### Screening the ionisation energy of films that contain yttrium

The candidates are 11 films that contain yttrium, and the target is an ionisation energy of 3.177 eV, within 0.100 eV. Calculations with PBEsol in Quantum ESPRESSO 7.5 treat them one at a time. Earlier calculations give the band gap of each candidate, listed in the table below.

| candidate | crystal structure | film | band gap (eV) |
|---|---|---|---|
| YAuO2(10-10) | P6_3/mmc | 12.2 Å | 2.5 |
| KY2AgO4(010) | C2/m | 8.6 Å | 2.5 |
| YSc2N3(110) | I4/mmm | 4.6 Å | 0.3 |
| Y2ScAlO6(11-20) | P-6m2 | 5.3 Å | 3.0 |
| Y2Si2O7(010) | P2_1/c | 10.8 Å | 4.2 |
| YN(001) | rock salt | 9.7 Å | 0.2 |
| YCrO3(100) | Pnma | 8.3 Å | 0.3 |
| Y2TeO6(10-11) | R-3 | 9.8 Å | 2.9 |
| YTeF(11-20) | R-3m | 4.1 Å | 1.9 |
| YAlN2(11-20) | P3m1 | 5.2 Å | 1.4 |
| YIn2N3(010) | Immm | 4.8 Å | 0.5 |

Within films that contain yttrium, those with a larger band gap have mostly shown a higher ionisation energy in earlier results, and the selection follows this rule.

The search opens with KY2AgO4(010), at 4.322 eV.

With the result above the target, the search moves to a smaller band gap and takes YAlN2(11-20) (1.4 eV), which gives 3.819 eV.

The value is too high, which points to a smaller band gap. The next candidate, YIn2N3(010) at 0.5 eV, gives 4.102 eV.

Against the rule of thumb, the value for YIn2N3(010) is further from the target than before. The band gap is therefore not all that counts, and further candidates follow. Since the result exceeds the target, the next choice is YN(001), whose band gap of 0.2 eV is smaller. It yields 3.227 eV.

This crystal is the one sought, which ends the search after four runs.